Finding the pressure that gives YScAl2O6 (P2_1/c) the wanted lattice parameter c

The aim was to find the pressure at which YScAl2O6 (P2_1/c) has a lattice parameter c of 9.5399 Å, to within 0.0100 Å, using PBEsol calculations in VASP. The available runs are restricted to 0, 2.5, 5 and 7.5 GPa, and intermediate settings were not computed.

The first run, at 0 GPa, gives 9.7472 Å.

The value so far is too high, and since pressure usually shortens the lattice parameters, the next run moved to 2.5 GPa, which gave 9.6644 Å.

The last step helped but did not go far enough, so 5 GPa, further along, came next and gave 9.5864 Å.

A linear estimate from the last two runs points to about 6.5 GPa. We used 7.5 GPa, as near to this as possible, and found 9.5128 Å.

Since the target of 9.5399 Å lies between the results for 5 GPa and 7.5 GPa, which are neighbours among the available settings, and neither is within the tolerance, the search finds no suitable setting. The best is 7.5 GPa with 9.5128 Å. A straight line through both results meets the target near 6.6 GPa.